**Which of the crystals of space group P-6m2 has the wanted Fermi velocity**

Which of 10 crystals of space group P-6m2 has a Fermi velocity of 6.1 ×10⁵ m/s, within 0.1 ×10⁵ m/s? We calculate the Fermi velocity for one candidate at a time, using PW91 in SIESTA. The structures used here come from an earlier relaxation with PBE. For each candidate, the mean atomic mass is known in advance. The values are listed here.

```
candidate  mean atomic mass (u)
TaMoN2                       76
TiNbC2                       41
NbMoN2                       54
VMoN2                        44
WMoN2                        77
MnMoN2                       45
NbCrC2                       42
TiNbN2                       42
HfNbC2                       74
ZrNbC2                       52
```

The choice was guided by earlier results for crystals of space group P-6m2. In that group, those with a higher mean atomic mass mostly have a higher Fermi velocity.

The first candidate is TiNbN2. Its Fermi velocity comes out as 3.6 ×10⁵ m/s. This is too low. So we pick a crystal with a higher mean atomic mass: HfNbC2, with 74 u. It gives 3.0 ×10⁵ m/s. With HfNbC2, we got further from the target. This does not fit the rule of thumb. The mean atomic mass is only part of the story. The search continues. Since the result is too low, we look for a higher mean atomic mass. WMoN2 has 77 u. Its result is 6.1 ×10⁵ m/s. It meets the target within the tolerance. The search needed three runs to find this crystal.